Search over biaxial strain in the (001) plane for a target in-plane stress of CuO (P4_2/mmc)

I wanted to know at which biaxial strain in the (001) plane the in-plane stress of CuO (P4_2/mmc) reaches 2.70 GPa, within 0.30 GPa. I answered this with calculations using PBE in CP2K. The answer has to come from runs at -1.5, -0.75, +0.75 and +1.5 %, as I cannot run at any other setting.

At -1.5 %, the first run gives -2.87 GPa. The current value is too low. From physics, more stretching needs more tensile stress. The next setting is therefore -0.75 %, and there the value is -1.42 GPa. Drawing a straight line through the last two points puts the target at about +1.38 %. At +1.5 %, the closest available setting, the result is 2.79 GPa. I accepted this value, since it lies within the tolerance, and made no further runs.